## Adjusting biaxial strain in the (100) plane to set the Fermi velocity of Zr2CN (P4/mmm)

Calculations with PBE in CP2K 2026.2 were used to find the biaxial strain in the (100) plane at which the Fermi velocity of Zr2CN (P4/mmm) came to 7.90 ×10⁵ m/s, to within 0.02 ×10⁵ m/s. Runs were available for -1.5, 0, +1.5 and +3 %, and only for these.

The run at +3 % came first and yielded 7.75 ×10⁵ m/s. The value from the first run was too low. That run had used an extreme setting, so all remaining settings lay on one side of it, and 0 % came next, giving 8.04 ×10⁵ m/s.

From the last two runs, a linear estimate placed the target near +1.4 %. Since +1.5 % was the closest available setting, it was used, giving 7.91 ×10⁵ m/s. This was within the tolerance, and the search ended after three runs.